**Which of the crystals that contain sulfur has the wanted maximum zone-centre phonon frequency without LO shift**

Of 8 crystals that contain sulfur, I want the one whose maximum zone-centre phonon frequency without LO shift is 207.8 cm⁻¹, within 8.0 cm⁻¹. Calculations with LDA in CP2K are done for one candidate at a time.

For all candidates the mean atomic mass is known in advance:

```
candidate,structure,mean atomic mass (u)
Ga2Cu2Se3S,C2,66.94
Sb2Te2S,R3m,106.16
SnSeS,C2/m,76.58
In4Se3S,P3m1,91.03
CdS,NiAs type,72.23
AlGaS3,R32,38.58
Al4TeSeS2,P3m1,47.33
HgS,zinc blende,116.33
```

For crystals that contain sulfur, those whose mean atomic mass is higher have mostly had a maximum zone-centre phonon frequency without LO shift that is lower, according to earlier results. That guides which candidate comes next.

I start with HgS, which gives 184.9 cm⁻¹. Too low, so I pick Sb2Te2S, whose mean atomic mass is lower at 106.16 u. Its result is 207.6 cm⁻¹. With this, the crystal that meets the target of 207.8 cm⁻¹ is found, and the search ends.